To find the biaxial strain in the (001) plane that gives BaZrO3 (cubic perovskite) a mean nearest-neighbour distance of 2.284 Å (within 0.002 Å), we ran a series of CHGNet 0.3.0+D3(BJ) calculations in the chgnet package. Keep in mind that the calculations are available at -2.25, -1.5, -0.75 and 0 % and at no other settings.

A first calculation at 0 % returns 2.291 Å. At this point the result is too high. It is known that stretching a crystal usually moves its atoms apart. Following that, the next run uses −0.75 %, and the value there is 2.279 Å. Neither −0.75 % nor 0 % gives a result within the tolerance, although the target of 2.284 Å falls between them and no setting lies in between. The nearer one is −0.75 %, with 2.279 Å. Linear interpolation suggests the target would be reached at about −0.44 %.